## Looking through crystals of three elements for a given shear modulus

We have 11 crystals of three elements and want one whose shear modulus is 36 GPa, give or take 4 GPa. We calculate the shear modulus for one candidate after another with MACE-MPA-0+D3(BJ) in MACE.

From earlier calculations we already have the formation energy of each candidate, and we put them in a table.

```
candidate  structure  formation energy (eV/atom)
HfGeO4       P-42_1m                       −2.75
Cd3S3O10        P2_1                       −1.49
Li2PdH4       I4/mmm                       −0.38
CoIrSi2         P2_1                       −0.72
YSc2N3         P-3m1                       −2.00
Al2TeSe          R3m                       −0.45
Bi3AsSe6          Cm                       −0.36
W4Te3Se5          Cm                       −0.40
AlGa5As6        C222                       −0.34
Si3Ge3N8          R3                       −0.64
AlGa5Sb6        C222                       −0.11
```

For crystals of three elements, earlier results tell us something useful: when the formation energy is higher, the shear modulus is mostly lower. So we let the formation energy steer the search. We try AlGa5Sb6 first and find 26 GPa. That is too low, so we pick a crystal with a lower formation energy: AlGa5As6, at −0.34 eV/atom, which gives 36 GPa. So this is the crystal we are looking for, and we stop after two runs.